# Which of the crystals of space group P3m1 has the wanted Young's modulus

One candidate at a time, PBE calculations in Quantum ESPRESSO 7.5 give the Young's modulus of 9 crystals of space group P3m1, until one reaches 49 GPa within 9 GPa. Earlier calculations give the mean nearest-neighbour distance of each candidate:

| candidate | mean nearest-neighbour distance (Å) |
|---|---|
| ScAlInN3 | 2.19 |
| SiGe | 2.41 |
| AlGa2N3 | 1.93 |
| LaLuSO2 | 2.23 |
| YScAlN3 | 2.23 |
| Al2GaP3 | 2.38 |
| Ga3AlN4 | 1.94 |
| MgCdSeS | 2.52 |
| HfSiC2 | 1.99 |

Among crystals of space group P3m1, a larger mean nearest-neighbour distance has mostly gone with a lower Young's modulus in earlier results, and the search uses this.

First comes Ga3AlN4, whose Young's modulus is 269 GPa.

Since the value exceeds the target, SiGe follows, with a larger mean nearest-neighbour distance of 2.41 Å. It yields 133 GPa.

This is too high, so a crystal with a larger mean nearest-neighbour distance is next: MgCdSeS, with 2.52 Å. It gives 44 GPa.

After three runs, MgCdSeS gives 44 GPa and meets the target.